### Setting the density of La2NiSnO6 (P2_1/c) by variation of biaxial strain in the (001) plane

Using MACE-MPA-0 in MACE, runs on La2NiSnO6 (P2_1/c) are made at several values of biaxial strain in the (001) plane until the density comes to 6.875 g/cm³, within 0.005 g/cm³. Only the settings 0, +0.5, +1 and +1.5 % were available for the calculations.

The series began at 0 %, with a result of 6.909 g/cm³. Given that stretching a crystal usually lowers its density, a value that is too high indicates on which side the next setting should lie. Accordingly, +1 % was chosen and gave 6.838 g/cm³. A linear estimate from the last two results places the target near +0.48 %. The run at +0.5 %, the closest setting available, gave 6.873 g/cm³. This result falls within the accepted tolerance around the target of 6.875 g/cm³. No further setting was tested.

The table below records each of these runs in the sequence in which it was performed.

```
strain (%)  density (g/cm³)
0                     6.909
1                     6.838
0.5                   6.873
```